The question is which of 8 crystals of the CsCl type has a band gap of 4.18 eV, within 0.20 eV. The band gap is calculated with MS2 in VASP 6.6.1, one candidate at a time. Earlier calculations give the volume per atom of each candidate, listed in the table below.

```
candidate  volume per atom (Å³)
RbI                        43.5
WSi                        13.8
KI                         39.5
RuSi                       12.4
BePd                       11.0
CsI                        49.1
CsBr                       40.5
TiRu                       14.4
```

For crystals of the CsCl type, earlier results link a larger volume per atom with a larger band gap in most cases, which indicates where to look next. The first candidate is TiRu, with a band gap of 0.00 eV. The value is too low, which points to a larger volume per atom. The next candidate, RbI at 43.5 Å³, gives 4.23 eV. The search therefore ends here, with this crystal as the one sought.